Which share of Pt replaced by Pd gives PtAs2 (Pa-3) a formation energy of −0.489 eV/atom within 0.010 eV/atom? Calculations with r2SCAN in VASP 6.6.1 answer this. Calculations are available only at 0, 25, 50, 75 and 100 %.

The search begins at 75 %, with a result of −0.424 eV/atom.
The result is above the target. A run at 25 % shows which way to move, giving −0.546 eV/atom.
The last two runs, joined by a straight line, point to about 48 %. At 50 %, the nearest setting available, the result is −0.485 eV/atom.
That matches the target of −0.489 eV/atom within the tolerance, and the search stops here.